The task here is to pick out, from 9 crystals of space group P-43m that contain tin, one with an elastic constant C11 of 79.16 GPa to within 10.00 GPa. The elastic constant C11 is calculated one crystal after another, using LDA in CP2K 2026.2.

Earlier calculations give the mean nearest-neighbour distance of every candidate, listed below.

| candidate | mean nearest-neighbour distance (Å) |
|---|---|
| Si3Sn5 | 2.60 |
| Si3SnC4 | 1.92 |
| Ge7Sn | 2.46 |
| Si7Sn | 2.37 |
| SnC7 | 1.69 |
| Si5Sn3 | 2.44 |
| SiSn7 | 2.67 |
| Ge3Sn5 | 2.64 |
| Sn5C3 | 2.28 |

Guide for the choice: in earlier results for crystals of space group P-43m that contain tin, those with a larger mean nearest-neighbour distance mostly have a lower elastic constant C11.

First candidate: Si3Sn5. Its elastic constant C11 comes out at 96.81 GPa. The result is above the target, so the next candidate should have a larger mean nearest-neighbour distance. Ge3Sn5 has 2.64 Å and comes out at 84.98 GPa. That is the one. Finished after two runs.